Objective: a mean nearest-neighbour distance of 1.9608 Å ± 0.0008 Å for CuO (P4_2/mmc), reached by adjusting the biaxial strain in the (001) plane. Method: PBE, run in VASP 6.6.1. The available settings are limited to 0, +1, +2 and +3 %, and no runs are possible in between.

A first run at +2 % gives a value of 1.9714 Å. Status: the value is too high. It is known that stretching a crystal usually moves its atoms apart. Setting +1 % lies on the side this indicates, and its result is 1.9657 Å.

A straight line through the last two runs reaches the target at about +0.1 %. The nearest available setting, 0 %, gives 1.9605 Å. This agrees with the target within tolerance, which ends the search.